This entry searches 10 crystals that contain lithium for one whose volume per atom is 8.16 Å³ to within 0.50 Å³. Candidates are calculated one after another with LDA, using SIESTA. What is known beforehand is the mean atomic mass of each candidate, as given below.

| candidate | mean atomic mass (u) |
|---|---|
| Li2N3 (C2/m) | 11.18 |
| LiCuAgS2 (I-4m2) | 48.50 |
| Li2TaNbO6 (R3) | 38.37 |
| NaLiBr2 (P4/mmm) | 47.43 |
| Li2Pt (P6_3/mmc) | 69.65 |
| Li3In (Fm-3m) | 33.91 |
| Li2Nb3TeS6 (Amm2) | 51.05 |
| LiAl2Ni (Heusler) | 29.90 |
| LiAl2Pd (Heusler) | 41.83 |
| LiGaTe2 (I-42d) | 82.97 |

For crystals that contain lithium, earlier calculations indicate that where the mean atomic mass is higher, the volume per atom is mostly larger as well. This trend steers the search.

The search opens with Li2TaNbO6, for which the result is 10.20 Å³.

As the result is too high, the search moves to a lower mean atomic mass and takes Li3In (33.91 u), which comes out at 16.84 Å³.

The result for Li3In moved away from the target, against the rule of thumb, so the mean atomic mass is clearly not all that counts. The search continues nonetheless. Since the result lies above the target, the next candidate should have a lower mean atomic mass. The crystal Li2N3, with 11.18 u, gives 8.50 Å³.

The value is close enough to the target of 8.16 Å³, so the search ends with this crystal.